Search over biaxial strain in the (0001) plane for a chosen mean nearest-neighbour distance of GaInBi2 (R3m)

The aim is to find the biaxial strain in the (0001) plane that brings the mean nearest-neighbour distance of GaInBi2 (R3m) to 2.7852 Å, with a tolerance of 0.0010 Å. Runs were done with LDA in SIESTA. Only a fixed set of settings can be used for the runs, namely -1.6, -0.8, 0, +0.8 and +1.6 %.

The initial run was done at 0 % and yields 2.7712 Å. The value so far is too low. Since stretching a crystal usually moves its atoms apart, the next run uses +0.8 %, which gives 2.7782 Å.

The linear estimate based on the last two points is about +1.60 %. Since +1.6 % is the nearest setting that can be used, it was run next and yields 2.7854 Å. The result is close enough to the target of 2.7852 Å, and three runs were needed in total.